The goal is to find which of 13 crystals of space group P4/mmm has a transverse speed of sound of 1.91 km/s, within 0.07 km/s. The transverse speed of sound is calculated with SevenNet-0 in SevenNet 0.13.0, one candidate at a time. Earlier calculations provide the mean nearest-neighbour distance of all candidates. These values are listed below.

```
candidate,mean nearest-neighbour distance (Å)
BaHfSnPbO6,2.2491
Cr5Ni4Pt,2.5257
Ba2TiRuO6,2.1784
KHf2BiO6,2.2212
LiAgF2,2.3218
Pb2TeSe,3.2034
NbW3,2.7823
Ca2TaSnO6,2.1897
TaCo2Ag,2.6506
MgZnS2,2.5827
Zr2Hf2O,2.4381
SnPb3Te3Se,3.1651
Pb2SbF,2.7974
```

Earlier results for crystals of space group P4/mmm show a trend. Those with a larger mean nearest-neighbour distance mostly have a lower transverse speed of sound. We use this to guide the choice.

1. The first crystal to be calculated is KHf2BiO6. It gives 3.07 km/s.
2. The last result is above the target. So I looked for a larger mean nearest-neighbour distance. NbW3 has a mean nearest-neighbour distance of 2.7823 Å and gives 1.73 km/s.
3. Following a linear estimate, the target should lie at a mean nearest-neighbour distance of about 2.7069 Å. No remaining crystal is closer to this than TaCo2Ag, at 2.6506 Å. Its result is 1.87 km/s.

The result lies within the tolerance. This crystal is the answer, found after three runs.